The question is which of 9 crystals of space group Cm that contain oxygen has a maximum zone-centre phonon frequency without LO shift of 982 cm⁻¹, to within 10 cm⁻¹. The maximum zone-centre phonon frequency without LO shift is calculated for one candidate at a time with MACE-MPA-0 in MACE.

Earlier calculations give the following values of mean nearest-neighbour distance for the candidates.

| candidate | mean nearest-neighbour distance (Å) |
|---|---|
| AlBi3O6 | 2.09 |
| NiSnBi2O6 | 2.05 |
| Ba4Cu2S3O3 | 2.33 |
| Y2ScNbO7 | 1.99 |
| Zn5CoO6 | 2.00 |
| Sc2SiSnO7 | 1.83 |
| Al2Cd3SnO8 | 2.00 |
| ZrHfNb2O8 | 2.06 |
| LuAl2GaO6 | 1.86 |

Earlier results for crystals of space group Cm that contain oxygen show that those with a larger mean nearest-neighbour distance mostly have a lower maximum zone-centre phonon frequency without LO shift, which guides the choice here.

A first run on NiSnBi2O6 returns a maximum zone-centre phonon frequency without LO shift of 631 cm⁻¹.

That is too low, so a crystal with a smaller mean nearest-neighbour distance is next: Sc2SiSnO7, whose mean nearest-neighbour distance is 1.83 Å. It gives 984 cm⁻¹.

This crystal is the one sought, and the search ends.